Selecting from films with (100) faces that contain sulfur by electron affinity

Target: an electron affinity of 3.948 eV, within 0.100 eV. Candidates: 10 films with (100) faces that contain sulfur. Method: LDA in GPAW 26.7.0, one candidate per run. The crystal structures were relaxed with r2SCAN beforehand. For each candidate, the band gap is known from earlier calculations. The values are as follows.

| candidate | crystal structure | film | band gap (eV) |
|---|---|---|---|
| Zn3TeSeS(100) | Imm2 | 4.0 Å | 2.03 |
| Li2SO4(100) | P2_1/c | 8.1 Å | 5.90 |
| CdHgS2(100) | Pca2_1 | 7.2 Å | 1.26 |
| ZrSO(100) | P4/nmm | 9.0 Å | 1.57 |
| NaHS(100) | P2_1/m | 11.3 Å | 2.68 |
| CdHg4S5(100) | Imm2 | 8.3 Å | 0.82 |
| GaInS3(100) | C2/m | 8.0 Å | 1.30 |
| TlS(100) | I4/mcm | 3.8 Å | 0.99 |
| BPS4(100) | I-4 | 7.9 Å | 1.93 |
| Pb2SeS(100) | P4/nmm | 8.5 Å | 1.05 |

In earlier results for films with (100) faces that contain sulfur, a smaller electron affinity mostly comes with a larger band gap. Candidates are chosen with this in mind. We start with BPS4(100). It gives 3.401 eV. Since this is too low, a crystal with a smaller band gap is taken next: CdHgS2(100), with a band gap of 1.26 eV, which gives 4.850 eV. Linear estimate: a band gap of about 1.68 eV. Nearest remaining candidate: ZrSO(100), at 1.57 eV. Result: 4.678 eV. The search ended without a match. The results so far and the search rule place the wanted band gap between 1.57 eV and 1.93 eV. No untried candidate falls in that range. The closest result was that of BPS4(100), at 3.401 eV.